Goal: a volume per atom of 9.513 Å³ for TiN (rock salt), within 0.005 Å³, by choice of strain along [111] under uniaxial stress. The runs are done with SevenNet-0 in SevenNet. The choice of settings is limited to -3.6, -2.4, -1.2 and 0 %.

At 0 %, the first calculation yields 9.617 Å³.

So far the result is too high. We know that stretching a crystal usually gives it more volume. This points to -1.2 % as the next setting, which gives 9.584 Å³.

From the last two runs, a linear estimate gives roughly -3.8 %. The nearest setting is -3.6 %, with a result of 9.514 Å³.

The result lies within the tolerance, and the target of 9.513 Å³ is met after three runs.